Among 12 crystals with the half-Heusler structure, the search is for a crystal with a minimum optical phonon frequency of 381.75 cm⁻¹, within 3.00 cm⁻¹, and the candidates are taken one by one and calculated with PBEsol using VASP 6.6.1.

The mean atomic mass of each candidate is already known and is listed in the table below.

<table>
<tr><th>candidate</th><th>mean atomic mass (u)</th></tr>
<tr><td>LiInC</td><td>45</td></tr>
<tr><td>MgPtSb</td><td>114</td></tr>
<tr><td>ZrNiSn</td><td>90</td></tr>
<tr><td>TiPdSn</td><td>91</td></tr>
<tr><td>NbRuSb</td><td>105</td></tr>
<tr><td>HfNiGe</td><td>103</td></tr>
<tr><td>TaRuSb</td><td>135</td></tr>
<tr><td>MgInGe</td><td>71</td></tr>
<tr><td>VRuSb</td><td>91</td></tr>
<tr><td>MgAuSn</td><td>113</td></tr>
<tr><td>MgAgBi</td><td>114</td></tr>
<tr><td>GaCuPt</td><td>109</td></tr>
</table>

Earlier results for crystals with the half-Heusler structure show that those with a higher mean atomic mass mostly have a lower minimum optical phonon frequency, and this trend guides the choice of candidates. Starting with ZrNiSn, the calculation gives a minimum optical phonon frequency of 198.84 cm⁻¹. This falls short of the target, and the search therefore turns to a crystal with a lower mean atomic mass, namely LiInC (45 u). Its result is 381.90 cm⁻¹. The search therefore ends with this crystal, which matches the target of 381.75 cm⁻¹ after two runs.